Calculations with PBE in SIESTA 5.4.2 seek the biaxial strain in the (001) plane at which the density of states near the Fermi level of Co2C (Pnnm) equals 1.08 states/eV per atom, within 0.01 states/eV per atom. Runs can be made at 0, +1.2, +2.4 and +3.6 % only.

The search starts at +2.4 %. This gives 1.02 states/eV per atom. The value is below the target. The direction is not yet known, so a second run follows at 0 %. The result is 0.93 states/eV per atom. A straight line through the last two runs reaches the target at about +4.0 %. The nearest available setting is +3.6 %. It gives 1.08 states/eV per atom. This is within the tolerance, and the search ended.

Each run described above is listed below. The rows follow the order of the runs.

```
strain (%),DOS within 0.2 eV of the Fermi level (states/eV per atom)
2.4,1.02
0,0.93
3.6,1.08
```